Adjusting thickness of a film with (100) faces to reach a target ionisation energy in Al2O3 (C2/m)

At which thickness of a film with (100) faces does Al2O3 (C2/m) have an ionisation energy of 6.831 eV, to within 0.010 eV? Calculations with PBEsol in GPAW are used to answer this. Runs are possible only at the following settings: 5.7, 11.5, 17.2 and 22.9 Å.

Starting at 11.5 Å, the calculation gives 6.972 eV. As the value is above the target and the direction is not yet known, a run at 22.9 Å follows. The result is 6.826 eV. The search is complete after two runs, since the value meets the tolerance.